Among 10 crystals that contain hydrogen, I searched for one with a minimum direct gap within 0.1 eV of 1.2 eV, calculating the candidates one at a time with AM05 in SIESTA. I had relaxed the crystal structures with PBEsol before these calculations. The table below gives the known mean atomic mass of every candidate.

```
candidate,structure,mean atomic mass (u)
InHO2,Pmn2_1,37
Na2AlH4ClO4,P4/nmm,15
LiAlH4,P-43m,6
BaAlGaH2O3,P-62c,36
Na2GaH4ClO4,P4/nmm,18
Sr3ReH7,P6_3/mmc,41
Na2ScH4ClO4,P4/nmm,16
Na2InH4ClO4,P4/nmm,22
Li2TiZnH8,P-1,11
Na2BH4ClO4,P4/nmm,13
```

For crystals that contain hydrogen, earlier results indicate that a higher mean atomic mass mostly goes with a smaller value of minimum direct gap, and I chose the candidates with this in mind.

1. I started with Na2BH4ClO4, which gives 4.8 eV.
2. That is too high, so I turned next to a crystal with a higher mean atomic mass: InHO2, whose mean atomic mass is 37 u. It gives 2.0 eV.
3. Since the result is too high, the next candidate has a higher mean atomic mass. I chose Sr3ReH7 (41 u), which gives 1.2 eV.

This crystal meets the target of 1.2 eV, and I ended the search here.